A formation energy of -0.4336 eV/atom, to within 0.0300 eV/atom, is the aim of a search among 13 crystals of space group Pm. Candidates are calculated one at a time with PBE+D3(BJ) in VASP. Known values of the mean atomic mass are given for all candidates in the following table.

| candidate | mean atomic mass (u) |
|---|---|
| Sn4Se5S3 | 80.5 |
| HfMoS4 | 67.1 |
| WMoTe4 | 131.7 |
| ZnCd2SnO4 | 59.1 |
| Sb8Se5S7 | 79.7 |
| NbWSeS3 | 75.3 |
| Bi4Se5S | 126.3 |
| InBi2SbTe4S2 | 122.9 |
| As4Se3SI4 | 89.7 |
| Sb4Se3SI4 | 105.3 |
| Ga4In4Se5S3 | 76.8 |
| VPtSe2S2 | 78.0 |
| Bi4Se3SI4 | 134.4 |

It is known from earlier results for crystals of space group Pm that the formation energy is mostly higher when the mean atomic mass is higher. The search is directed accordingly. The first candidate is As4Se3SI4, for which a formation energy of -0.3243 eV/atom is obtained. Since the target has been exceeded, Sn4Se5S3 is chosen for its lower mean atomic mass of 80.5 u, and it gives -0.4225 eV/atom. This crystal is therefore the one sought, and the search is ended.